**WSeS (Cm): solving for the biaxial strain in the (001) plane that yields a given in-plane stress**

At what biaxial strain in the (001) plane does WSeS (Cm) reach an in-plane stress of -4.7 GPa, to within 0.4 GPa? To find out, we run GFN1-xTB calculations in tblite 0.8.0 at several settings. Calculations are possible at -2, -1, +1 and +2 %, and at no other settings.

Running at -1 % first, we obtain -2.3 GPa. So far the value is too high, and more stretching needs more tensile stress. That points to -2 % as the next setting, and it gives -4.8 GPa.

The result falls within the tolerance, which completes the search. Exactly -4.7 GPa would correspond to about -1.96 %, going by interpolation between the runs.